# Finding a chosen Debye temperature among crystals that contain caesium

Question: which of 10 crystals that contain caesium has a Debye temperature of 109.5 K, within 5.0 K? The Debye temperature is calculated for one candidate at a time, with PBEsol in SIESTA. Listed below is the mean atomic mass of every candidate, known in advance.

| candidate | mean atomic mass (u) |
|---|---|
| CsCrS2 (R-3m) | 62.3 |
| CsBi (P4/mmm) | 170.9 |
| Cs2YAgCl6 (Fm-3m) | 67.5 |
| CsF (rock salt) | 76.0 |
| CsTlI3 (cubic perovskite) | 143.6 |
| CsKPdF6 (F-43m) | 43.6 |
| Cs2Pb2I3Br3 (Cmmm) | 130.1 |
| CsCdBr3 (cubic perovskite) | 97.0 |
| CsBaH3 (cubic perovskite) | 54.7 |
| CsCdCl3 (cubic perovskite) | 70.3 |

Choice of candidate uses a trend from earlier results: among crystals that contain caesium, those with a higher mean atomic mass mostly have a lower Debye temperature. The first calculation, for CsKPdF6, gives 192.8 K. The result is above target. Next comes CsF, whose mean atomic mass is higher at 76.0 u, and it gives 177.4 K. Since the value is too high, a crystal with a higher mean atomic mass is chosen next. This is Cs2Pb2I3Br3, with 130.1 u, and it gives 116.4 K. On a linear estimate, the required mean atomic mass is about 136.2 u. The nearest remaining crystal, CsTlI3 with 143.6 u, gives 108.8 K. This crystal fits the target, and the search ends after four runs.